Among 12 crystals of space group Pmn2_1, which one has a bulk modulus of 149.95 GPa, within 3.00 GPa? I find out with PET-OMat-S calculations in UPET 0.3.1, one crystal at a time. From earlier calculations I already know the volume per atom of every candidate:

| candidate | volume per atom (Å³) |
|---|---|
| CoCuGe2 | 14.122 |
| RuSbAs | 19.459 |
| HfVO4 | 12.950 |
| TiPdSi2 | 14.538 |
| ScVSi2 | 15.480 |
| Ru2SiGe | 14.321 |
| TiNiGe2 | 14.950 |
| CrFeBAs | 11.283 |
| HfNiSi2 | 14.212 |
| AlNi2As | 13.423 |
| NbCo2ReP2 | 12.386 |
| RuAsN | 12.757 |

To pick candidates, I rely on what earlier results show for crystals of space group Pmn2_1: those with a larger volume per atom mostly have a lower bulk modulus.

I start with Ru2SiGe. The calculation gives 195.30 GPa. I need a lower value, so I go to a crystal with a larger volume per atom. For TiNiGe2, with 14.950 Å³, I get 111.34 GPa. The last two results, joined by a straight line, point to a volume per atom of about 14.661 Å³. I pick TiPdSi2, the nearest remaining candidate with 14.538 Å³, which gives 147.02 GPa. This is the crystal I was after, which ends the search.